Looking through films with (11-20) faces for a given ionisation energy

Using HSE06@PBE in GPAW 26.7.0, we calculate the ionisation energy of 14 films with (11-20) faces one by one until a value of 5.77 eV, within 0.07 eV, is found. These calculations start from structures relaxed with PBE, not with the method used for the properties themselves.

Earlier calculations provide the band gap of every candidate. These values are collected in the following table.

```
candidate,crystal structure,film,band gap (eV)
SiGe(11-20),wurtzite,"5.9 Å, H-capped",2.834
GaP(11-20),wurtzite,9.7 Å,2.268
MgSiN2(11-20),R3m,7.7 Å,2.790
GaAlSb2(11-20),R3m,13.2 Å,1.174
ZnCd2Te3(11-20),P3m1,6.8 Å,2.200
InP(11-20),wurtzite,14.7 Å,1.628
ZnBeO2(11-20),P3m1,7.4 Å,4.242
LaLuO3(11-20),–,"8 Å, La at the surface",4.341
Cd2TeSe(11-20),P3m1,9.1 Å,2.102
Li4CdP2(11-20),R-3m,8.7 Å,1.635
AlGaInAs3(11-20),P3m1,6.2 Å,1.018
Si5Ge(11-20),P3m1,"7.8 Å, H-capped",1.872
Si3Ge(11-20),R3m,"5.9 Å, H-capped",2.150
Zn2CdHgS4(11-20),P3m1,4.0 Å,3.155
```

We know from earlier results that, within films with (11-20) faces, a larger band gap usually comes with a higher ionisation energy, and we let this guide the choice. The search opens with InP(11-20), which gives 5.61 eV. To raise the value, the next candidate is Si5Ge(11-20), with a larger band gap, namely 1.872 eV. Its result is 5.11 eV. Contrary to the rule of thumb, Si5Ge(11-20) takes us further from the target. The band gap evidently does not decide the matter alone, and we continue. Since the value is too low, we choose MgSiN2(11-20), which has a larger band gap of 2.790 eV. The calculation yields 5.76 eV. This is close enough to the target of 5.77 eV, so this is the crystal we set out to find.